**Finding the pressure that gives SiGeO4 (Fmmm) a chosen lattice parameter c**

The aim is to find the pressure that gives SiGeO4 (Fmmm) a lattice parameter c of 13.1749 Å, to within 0.0400 Å. Runs with rigid-ion Morse in LAMMPS 22 Jul 2025 settle the question. Runs are available only at the following settings: 0, 3, 6 and 12 GPa.

The first run, at 0 GPa, gives 13.5296 Å. At this point the value is too high. We know that pressure usually shortens the lattice parameters. Following that, the next choice is 3 GPa, and the result is 13.4041 Å. A straight line through the last two runs reaches the target at about 8.5 GPa. The nearest available setting is 6 GPa, which gives 13.2861 Å. That moved in the right direction, though not far enough. The next run, at 12 GPa, gives 13.0632 Å. The search ends without a match. Settings 6 GPa and 12 GPa are neighbours, and the target of 13.1749 Å falls between their results, yet both miss the tolerance. The nearer one is 6 GPa, which gives 13.2861 Å. Drawing a straight line between the two results puts 13.1749 Å at roughly 9.0 GPa.